For ZnTe (zinc blende), the biaxial strain in the (001) plane is varied until the minimum direct gap is within 0.01 eV of 1.73 eV. All runs use rSCAN in GPAW. Calculations are available only at -0.8, 0, +0.8 and +1.6 %.

Run 1: 0 %, result 1.82 eV. This is too high. A single run does not show which direction lowers the value, so a second run is made at -0.8 %. It gives 1.83 eV. Reversing direction, the run at +0.8 % gives 1.73 eV. That lies within the tolerance, so no further runs are made.

Each run is given below, in the sequence in which it was carried out.

| strain (%) | minimum direct gap (eV) |
|---|---|
| 0 | 1.82 |
| -0.8 | 1.83 |
| 0.8 | 1.73 |